**Locating the share of Ga replaced by In at which GaAs (zinc blende) reaches a target Young's modulus**

Calculations with PET-OMat-S in UPET 0.3.1 determine the share of Ga replaced by In at which GaAs (zinc blende) has a Young's modulus of 66.57 GPa, to within 0.90 GPa. Runs are available only at 0, 25, 50, 75 and 100 %.

Starting at 25 %, the calculation gives 81.17 GPa. The value is too high, and one run does not show the direction. A second run at 75 % gives 68.69 GPa. Not far enough yet. Continuing in the same direction to 100 %: 66.55 GPa. The result lies within tolerance. Total: three runs. Exactly 66.57 GPa corresponds, by interpolation, to about 99.8 %.